Finding the pressure that gives ZrN (rock salt) a desired lattice parameter a

We want to find the pressure at which ZrN (rock salt) has a lattice parameter a of 4.5331 Å, to within 0.0040 Å, using PBEsol calculations in the unnamed plane-wave code. Calculations are available only at the following settings: 0, 4, 8 and 16 GPa.

At 0 GPa, the first run gives 4.5524 Å.

With the result too high, we can rely on a simple physical fact: pressure usually shortens the lattice parameters. The setting that this suggests next is 8 GPa, and it gives 4.5101 Å.

A linear estimate from the last two points puts the target near 3.7 GPa, so we run at 4 GPa, the closest setting, and obtain 4.5306 Å.

This is within the tolerance, so the search ends here after three runs.